# WMoTe4 (single layer): choice of share of Te replaced by Se for a target lattice parameter a

At what share of Te replaced by Se does the lattice parameter a of WMoTe4 (single layer) reach 3.3336 Å, within 0.0100 Å? Calculations with r2SCAN in the unnamed code answer this. The settings that can be computed are 0, 25, 50, 75 and 100 %.

The first run, at 100 %, gives 3.3001 Å. An extreme setting was tried first. The value it gave was too low. Only one direction is left open. With 50 %, the value is 3.3616 Å. The next setting comes from a straight line through the last two runs, which gives about 73 %. The nearest available choice is 75 %. The run there gives 3.3319 Å. This lies close enough to the target of 3.3336 Å. The search stops after three runs.